Objective: find the share of P replaced by As at which the lattice parameter a of AlGaPN (R3m) reaches 3.611 Å within 0.004 Å. Each run is a PBE calculation in Quantum ESPRESSO 7.5. Runs are available only at the following settings: 0, 25, 50, 75 and 100 %.

First run: setting 75 %, result 3.604 Å.

Since the value falls short of the target and a single point gives no slope, a run at 100 % follows. Result: 3.622 Å.

The search ends without a setting that satisfies the tolerance. Adjacent settings 75 % and 100 % bracket the target of 3.611 Å, but both miss it by more than the tolerance. 75 % comes closest, with 3.604 Å. By linear interpolation, the target would be reached at about 85 %.